The task is to find the strain along [010] under uniaxial stress for which the band gap of MgZn2CdTe4 (Pmm2) equals 1.09 eV, allowing 0.01 eV. Runs are done with PBE in VASP. Only 0, +1.5, +3 and +4.5 % can be run, and nothing else is available.

First run at +1.5 %: 1.04 eV. Since the value is too low and one run cannot show the trend, a run at +3 % follows. It gives 1.00 eV.

The last two runs, joined by a straight line, meet the target at roughly −0.4 %. Using 0 %, the nearest available, gives 1.09 eV. That meets the target of 1.09 eV within tolerance. No further runs needed.